Searching crystals of space group P3m1 for a target mean nearest-neighbour distance

For 14 crystals of space group P3m1, PET-OMat-S calculations in UPET determine the mean nearest-neighbour distance one crystal at a time until one matches 2.02 Å within 0.03 Å.

The table below lists the mean atomic mass of each candidate, which is already known.

| candidate | mean atomic mass (u) |
|---|---|
| Hf5Ti3C4 | 90.3 |
| YAl7N8 | 24.4 |
| YAuS2 | 87.5 |
| MgZnCd2O4 | 47.3 |
| NbW2C2N | 83.1 |
| CdSn2Te2Se | 114.0 |
| AlGa5SbN5 | 47.3 |
| ZrHf3Mn8 | 88.8 |
| MgZn2CdO4 | 41.4 |
| MgZnPbSe3 | 89.0 |
| LiPSO | 21.5 |
| TaWN | 126.3 |
| Hg6Te2SeS3 | 136.2 |
| LiInTe2 | 94.2 |

The search draws on a trend from earlier results: crystals of space group P3m1 with a higher mean atomic mass mostly have a larger mean nearest-neighbour distance. We start with YAuS2, whose mean nearest-neighbour distance comes out as 2.57 Å. That is too high, so the next candidate has a lower mean atomic mass: YAl7N8, at 24.4 u. It gives 1.93 Å. A straight line through the last two results puts the target at a mean atomic mass of about 33.3 u. Among the remaining candidates, MgZn2CdO4 comes nearest (41.4 u), and it gives 2.02 Å. This crystal reaches the target of 2.02 Å within the tolerance, and the search stops.